Among 9 crystals that contain selenium, we seek one with a minimum direct gap of 1.33 eV within 0.07 eV. The minimum direct gap is calculated for one candidate at a time with LDA in Elk 10.4.9. The crystal structures entering these calculations had been optimized with PBEsol. For every candidate, the mean atomic mass is available beforehand and is summarized in the table.

| candidate | mean atomic mass (u) |
|---|---|
| Pb2SeS (R-3m) | 131.36 |
| MgCdSeS (P3m1) | 61.94 |
| GeSe (R3m) | 75.80 |
| Na3SbSe4 (I-43m) | 63.33 |
| K2Se (antifluorite) | 52.39 |
| MgSe (wurtzite) | 51.64 |
| BeCd2Te2Se (P3m1) | 94.67 |
| MgGeSeS (R3m) | 51.99 |
| GeSe (wurtzite) | 75.80 |

As earlier results for crystals that contain selenium show, candidates whose mean atomic mass is higher usually have a minimum direct gap that is smaller. The search is steered by this trend.

We begin with K2Se, for which the minimum direct gap comes out as 2.10 eV. The result being too high, the search proceeds to GeSe (R3m), whose mean atomic mass of 75.80 u is higher. It returns 0.28 eV. Drawing a straight line through the last two points, the target corresponds to a mean atomic mass near 62.29 u. Of those left, MgCdSeS is closest at 61.94 u, and its result is 1.49 eV. A linear estimate places the target at a mean atomic mass of about 63.77 u. Among the candidates still available, Na3SbSe4 (63.33 u) lies nearest and returns 0.77 eV. The search ends without a crystal meeting the target of 1.33 eV. Given the computed values and the selection rule, a suitable crystal should have a mean atomic mass in the range 61.94 u to 63.33 u, yet no untried candidate lies in that range. The nearest value, 1.49 eV, was obtained for MgCdSeS.